For WMoSe4 (Pmma), we need the biaxial strain in the (100) plane at which its minimum direct gap comes to 1.068 eV within 0.010 eV. We find it with vdW-DF-cx runs in SIESTA 5.4.2. Geometries were relaxed with PBE+D3(BJ) before the runs reported here. Only the settings -2, -1, 0, +1 and +2 % are available for runs.

First, at 0 %: 1.133 eV. Too high so far. To find the right direction, a second run at +1 % is made, giving 1.195 eV. The linear estimate from the last two runs is about −1.0 %. At −1 %, the nearest setting available, the result is 1.069 eV. The target of 1.068 eV is thus met within the tolerance after three runs.